Which of the 16 crystals that contain sulfur has a band gap of 1.62 eV, within 0.10 eV? We calculate the band gap of one candidate after another with r2SCAN in the unnamed code. The table below gives the mean atomic mass of each candidate, which is already known.

| candidate | mean atomic mass (u) |
|---|---|
| Lu4Se3S (Pm-3m) | 121 |
| GaInCu2S4 (I-4) | 55 |
| ZnCd2S3 (P3m1) | 64 |
| Y2CdS4 (spinel) | 60 |
| GeSb2Te2S2 (I-4m2) | 91 |
| Eu3Te2S (P-3m1) | 124 |
| MgCdSeS (Cm) | 62 |
| Mg2Zn3SeS4 (R3m) | 45 |
| Ga2Cu2Se3S (C2) | 67 |
| AlGaTeS2 (Cc) | 58 |
| Mn2CdHgS4 (P3m1) | 69 |
| KNaH2S2 (Pm) | 21 |
| Ga2Cu2SeS3 (C2) | 55 |
| SrZrAg2S4 (Cmm2) | 65 |
| MgCd2S3 (Cmc2_1) | 58 |
| Li8S3O (Pm-3m) | 14 |

Earlier results for crystals that contain sulfur show that those with a higher mean atomic mass mostly have a smaller band gap, and we use this to guide the choice of the next candidate.

1. The search starts with AlGaTeS2, for which the result is 2.41 eV.
2. That is too high, so the next candidate should have a higher mean atomic mass: Mn2CdHgS4, with 69 u, which gives 0.49 eV.
3. As this falls short, the next choice is Y2CdS4, whose mean atomic mass of 60 u is lower, and its result is 1.58 eV.

We have therefore found the crystal in question and can stop here.